The task: find one of 13 tin-doped crystals whose maximum gap near the Fermi level is 1.58 eV, within 0.10 eV. We calculate candidates one by one with PBE in VASP. For each candidate, earlier calculations provide the distance to the site's neighbours. We list these values below.

```
candidate,crystal structure,defect,mean distance to neighbours (Å)
Zr2Rh2BiSb,R3m,"Sn-doped, cell of 24 atoms",2.765
Al2AsP,Cm,"Sn-doped, cell of 36 atoms",2.598
Ba2YTaO6,Fm-3m,"Sn-doped, cell of 40 atoms",2.087
AlInAsP,P3m1,"Sn-doped, cell of 36 atoms",2.685
Al2SbAs,P-4m2,"Sn-doped, cell of 32 atoms",2.802
AlInP2,Cm,"Sn-doped, cell of 32 atoms",2.588
YBi2ClO4,P4/mmm,"Sn-doped, cell of 32 atoms",2.141
AlBi3O6,R3,"Sn-doped, cell of 30 atoms",2.129
K2NbSbO6,Fm-3m,"Sn-doped, cell of 40 atoms",2.069
BiFeO3,R3c,"Sn-doped, cell of 30 atoms",2.159
Al4GeO8,C2/m,"Sn-doped, cell of 26 atoms",2.178
NaLiNb2O6,R3,"Sn-doped, cell of 40 atoms",2.056
Ga7Te10,R32,"Sn-doped, cell of 34 atoms",2.898
```

Among tin-doped crystals, a larger distance to the site's neighbours mostly goes with a smaller maximum gap near the Fermi level, as earlier results show. This guides our next pick.

1. The search begins with Sn-doped Zr2Rh2BiSb, at a maximum gap near the Fermi level of 1.04 eV.
2. The value falls short. We choose Sn-doped AlInP2, whose distance to the site's neighbours of 2.588 Å is smaller. The calculation yields 1.05 eV.
3. This is too low. So we pick a crystal with a smaller distance to the site's neighbours: Sn-doped Al4GeO8, with 2.178 Å. It gives 2.65 eV.

Compare the remaining candidates with the range from 2.178 Å to 2.588 Å. The results so far and the search rule put the wanted distance to the site's neighbours inside this range. No untried candidate lies inside it. The search therefore ends without a result. Of the crystals computed, Sn-doped AlInP2 gives the closest value, 1.05 eV.